Looking for the share of I replaced by Cl that gives Cs2TeI6 (Fm-3m) the wanted density

This search looks for the share of I replaced by Cl that brings the density of Cs2TeI6 (Fm-3m) to 3.7 g/cm³ (tolerance 0.1 g/cm³). Calculations use PET-MAD-S 1.6 in UPET. The available settings are limited to 0, 33.3, 50, 83.3 and 100 %, and the answer must be sought among these.

We started at 33.3 % and got 4.3 g/cm³. Above target. A second run at 50 % should show the direction. It gives 4.0 g/cm³. The last step went the right way but not far enough, so we went on to 100 %. It gives 3.4 g/cm³. Going by a linear estimate, about 75 %. The nearest setting is 83.3 %, giving 3.6 g/cm³. That matches 3.7 g/cm³ within the tolerance. Search finished.